Here I determine, with r2SCAN calculations in VASP, the pressure at which Au4NCl (I-4m2) has a volume per atom of 16.5 Å³ within 0.1 Å³. I can give results for 0, 4, 8 and 16 GPa only, since these are the settings at which runs are possible.

I start at 0 GPa, which gives 18.6 Å³. Because pressure lowers the volume per atom and the current value is too high, the next setting to try is 4 GPa. It gives 17.9 Å³. Still short of the target, though on the right track, I continue to 8 GPa and obtain 17.3 Å³. Drawing a straight line through the last two results, I expect the target at about 13.3 GPa. At 16 GPa, the nearest setting, I get 16.5 Å³. The target is met at 16 GPa, with 16.5 Å³, after four runs.